We seek a crystal among 9 crystals of space group Cmmm that contain selenium with a transverse speed of sound of 2.84 km/s, within 0.05 km/s. The transverse speed of sound is computed for one candidate at a time. The calculations use PBEsol in VASP. Below, each candidate appears with its known mean atomic mass.

```
candidate   mean atomic mass (u)
Sn4TeSe3                  104.92
Mg3PbSe2S2                 62.77
Mg3ZnSe4                   56.77
Mg5ZnSe6                   55.06
Bi4TeSeO4                 110.65
Mg7ZnSe8                   54.21
Ge4TeSe3                   81.88
SnPb3Se4                  132.02
Pb4TeSe3                  149.16
```

Earlier results for crystals of space group Cmmm that contain selenium show a pattern. Those with a higher mean atomic mass mostly have a lower transverse speed of sound. This guides the choice.

We start with Mg7ZnSe8. The result is 3.10 km/s. This is too high. So a crystal with a higher mean atomic mass comes next. That is Ge4TeSe3, with a mean atomic mass of 81.88 u. It gives 2.79 km/s. This crystal fits. The search is complete after two runs.